The aim is to identify the strain along [001] under uniaxial stress for which the volume per atom of TlBr (rock salt) equals 35.38 Å³ to within 0.06 Å³. This is addressed by calculations with VASP at the PBEsol level. The settings accessible to the calculations are restricted to -1.2, 0, +1.2 and +2.4 %.

Starting at +2.4 %, the calculation yields 35.90 Å³.

Because stretching a crystal usually gives it more volume, and the current value is too high, the search was moved to +1.2 %. There, 35.59 Å³ was obtained.

Assuming a linear dependence between the last two points, the target would be reached at about +0.4 %. At 0 %, the nearest setting available, 35.27 Å³ is obtained.

Between the neighbouring settings 0 % and +1.2 %, the calculated values enclose the target of 35.38 Å³, yet neither is close enough to it. Of the two, 0 % is closer, giving 35.27 Å³. The target is estimated by linear interpolation to be reached near +0.4 %.